**Finding the pressure that gives HfNbSe4 (P2/m) the wanted mean nearest-neighbour distance**

I need the pressure at which HfNbSe4 (P2/m) has a mean nearest-neighbour distance of 2.594 Å, with a tolerance of 0.001 Å. To find it I ran PBE+D3(BJ) calculations in VASP 6.6.1 at several settings. The settings open to me are 0, 1, 2, 3 and 4 GPa. Nothing in between can be run.

The first run, at 0 GPa, gives 2.617 Å. It is known that pressure usually brings the atoms closer together. The value I have is too high, so I stepped to 1 GPa on the appropriate side and obtained 2.611 Å. From the last two runs, a linear estimate points to about 3.8 GPa, so I chose 4 GPa as the nearest available setting. It gives 2.595 Å. This meets the target: at 4 GPa the result is 2.595 Å. The search took three runs.

All runs from the steps above appear below in chronological order.

| pressure (GPa) | mean nearest-neighbour distance (Å) |
|---|---|
| 0 | 2.617 |
| 1 | 2.611 |
| 4 | 2.595 |